Using the unnamed code with PBE, we determined which biaxial strain in the (010) plane brings the density of Zn2NiCu (Pmmm) to 8.392 g/cm³, allowing a deviation of 0.006 g/cm³. Runs are available at -2.4, -1.2, 0, +1.2 and +2.4 % and at no other settings.

The initial setting of -2.4 % results in 8.437 g/cm³. Because stretching a crystal usually lowers its density, a result that is too high points towards 0 %. The calculation at that setting gives 8.370 g/cm³. A straight line through the last two runs reaches the target at about -0.8 %. The nearest available setting is -1.2 %, which gives 8.392 g/cm³. With the target of 8.392 g/cm³ now matched within the tolerance, the search ends after three runs.